The task is to find, among 10 films that contain silicon, one whose electron affinity is 2.633 eV to within 0.090 eV. Each candidate is calculated in turn with RPBE in SIESTA 5.4.2. The structures were not relaxed with the same method: that step was done earlier with PBE. We start from known values. The band gap of each candidate has been calculated before, and the table shows the results.

| candidate | crystal structure | film | band gap (eV) |
|---|---|---|---|
| Si3Ge2Sn(11-20) | P3m1 | 4.1 Å, H-capped | 2.190 |
| TiSiC2(11-20) | P6_3mc | 6.4 Å | 0.708 |
| SiGeN2O(010) | Cm | 9.0 Å | 1.834 |
| Si2N2O(110) | Cmc2_1 | 14.2 Å | 3.690 |
| ZnSiN2(11-20) | P3m1 | 4.6 Å | 1.190 |
| SiO2(100) | C222_1 | 13.1 Å | 1.451 |
| SiGe(11-20) | P3m1 | 4.0 Å, H-capped | 2.287 |
| ZrSiO4(110) | I4_1/amd | 9.4 Å | 4.095 |
| HfSiO4(001) | I4_1/a | 7.9 Å | 4.562 |
| SnSiO4(100) | Pmn2_1 | 6.0 Å | 1.233 |

Since earlier results for films that contain silicon show the electron affinity mostly falling as the band gap rises, we choose candidates with this in mind. For the first candidate, SnSiO4(100), we obtain an electron affinity of 6.003 eV. Too high. We therefore choose HfSiO4(001), whose band gap is larger (4.562 eV), and find 2.628 eV. Since this crystal meets the target, the search is finished after two runs.